This search covers 12 crystals that contain cadmium. It seeks a bulk modulus of 55 GPa (tolerance 4 GPa) and calculates it with SevenNet-l3i5 in SevenNet for one candidate at a time.

Earlier calculations give the following volume per atom for the candidates.

| candidate | structure | volume per atom (Å³) |
|---|---|---|
| CdFeCoPb | P4mm | 17.0 |
| ZnCd3O4 | P-43m | 15.8 |
| MgZn2CdSe4 | P3m1 | 26.1 |
| AlInCdO4 | R3m | 12.7 |
| ZnCd4O5 | R-3m | 13.0 |
| RbKCd2F6 | Fm-3m | 18.1 |
| CdSi2SnO6 | C2/c | 13.4 |
| CdO | P6_3mc | 17.1 |
| ZnCdSn2O6 | Cm | 14.0 |
| Cd2HgO3 | Cm | 17.5 |
| AlCdBiTe | R3m | 34.9 |
| Cd4SiSnO8 | P2/m | 12.3 |

Among crystals that contain cadmium, a larger volume per atom has mostly gone with a lower bulk modulus in earlier results, and the choice follows this.

1. Calculated first, ZnCd3O4 has a bulk modulus of 107 GPa.
2. Too high. Next comes MgZn2CdSe4, with a larger volume per atom of 26.1 Å³, giving 48 GPa.
3. Below the target. A smaller volume per atom is tried with RbKCd2F6 (18.1 Å³), which gives 56 GPa.

This is the crystal that was sought, and the search ends.